# Screening films that contain calcium for a given band gap

This section describes a search among 12 films that contain calcium for a band gap of 1.717 eV, within a tolerance of 0.100 eV. Each candidate was calculated in turn with PBEsol as implemented in VASP. Earlier calculations give the mean nearest-neighbour distance of every candidate. These values are collected in the table below.

| candidate | crystal structure | film | mean nearest-neighbour distance (Å) |
|---|---|---|---|
| Ca2GaAg(010) | Amm2 | 6.1 Å | 2.8664 |
| Ca2ZrSnS6(010) | P2_1/c | 10.5 Å | 2.5145 |
| CaLaCd2(110) | – | 11 Å, Ca at the surface | 3.2163 |
| CaV2O6(110) | C2/m | 13.7 Å | 1.7605 |
| SrCaMg4(10-10) | P6_3mc | 16.5 Å | 3.2666 |
| CaMgC2N4(010) | C2/m | 5.2 Å | 1.4739 |
| SrCaTi2O6(100) | I-42m | 10.8 Å | 1.9765 |
| Ca2SbCl(11-20) | P3m1 | 6.9 Å | 2.7984 |
| Ca4P2O(100) | I4/mmm | 6.7 Å | 2.5012 |
| CaZn2P2(11-20) | P-3m1 | 4.0 Å | 2.4344 |
| CaCdPb(10-10) | P-62m | 13.3 Å | 3.0621 |
| Ca2Si2As3Br3(010) | Cm | 8.2 Å | 2.4748 |

Earlier results for films that contain calcium show that those with a larger mean nearest-neighbour distance mostly have a smaller band gap. We use this to guide the choice of candidates.

For the first candidate, SrCaTi2O6(100), the calculation yields a band gap of 2.591 eV.

Too high a value calls for a larger mean nearest-neighbour distance. The next candidate is CaZn2P2(11-20), at 2.4344 Å, and it gives 1.655 eV.

That matches the target of 1.717 eV, so this is the crystal sought, found after two runs.